# Control of the density of In6Se7 (P2_1/m) by strain along [100] under uniaxial stress

We searched for the strain along [100] under uniaxial stress at which the density of In6Se7 (P2_1/m) equals 6.021 g/cm³ to within 0.005 g/cm³. All runs used r2SCAN as implemented in the unnamed code. The accessible settings are restricted to -2, -1, 0, +1 and +2 %.

The initial run at -1 % resulted in 6.035 g/cm³. So far the result is too high. It is known that stretching a crystal usually lowers its density. The search therefore moves to 0 %. There the value is 6.011 g/cm³. The search ends without a suitable setting. The neighbouring settings -1 % and 0 % bracket the target of 6.021 g/cm³. Both results lie outside the tolerance. The nearer result is 6.011 g/cm³, obtained at 0 %. Linear interpolation places the target at about -0.4 %.